Goal of this search: a mean nearest-neighbour distance of 2.049 Å for SnO2 (rutile), with a tolerance of 0.001 Å. The setting varied is biaxial strain in the (110) plane. Calculations use rigid-ion Morse in LAMMPS. Only a limited set of settings is available. It consists of 0, +1.2, +2.4 and +3.6 %.

First try: 0 %. This gives 2.039 Å. Our value is too low. Because stretching a crystal usually moves its atoms apart, the search moves toward +2.4 %. That run gives 2.058 Å. A straight line through the last two runs reaches the target near +1.3 %. The closest available setting is +1.2 %. It gives 2.049 Å. It meets the tolerance. In total the search took three runs.